The target was a minimum optical phonon frequency of 230.18 cm⁻¹ for ScAlN2 (R-3m), within 2.00 cm⁻¹, reached by varying the biaxial strain in the (11-20) plane. The calculations used vdW-DF-cx in SIESTA. Runs were possible only at -1, 0, +1 and +2 %.

Run 1 was made at +2 % and gave 195.02 cm⁻¹. Since the opening run sat at the edge of the available settings and came out too low, only one direction was left to search. 0 % followed and returned 223.38 cm⁻¹. The result moved toward the target but fell short. A run further on, at -1 %, gave 231.48 cm⁻¹. As this lay within the tolerance, the search stopped here, having used three runs. Interpolating between runs, exactly 230.18 cm⁻¹ would have been reached at about -0.84 %.